For Mg5ZnO6 (C2/m), the strain along [100] under uniaxial stress is varied until the density lies within 0.005 g/cm³ of 4.300 g/cm³. The density at each setting is calculated with LDA in SIESTA 5.4.2. Runs are available only at -3.6, -2.4, -1.2 and 0 %.

The search starts at 0 %, where the value is 4.261 g/cm³.

The current value is too low, and stretching a crystal usually lowers its density. This points to -2.4 % as the next setting. It gives 4.316 g/cm³.

A straight line through the last two runs reaches the target at about -1.7 %. The nearest available setting, -1.2 %, gives 4.289 g/cm³.

No setting meets the target. The neighbours -2.4 % and -1.2 % bracket 4.300 g/cm³ without either falling within the tolerance. -1.2 % comes closest, at 4.289 g/cm³, and linear interpolation places the target near -1.7 %.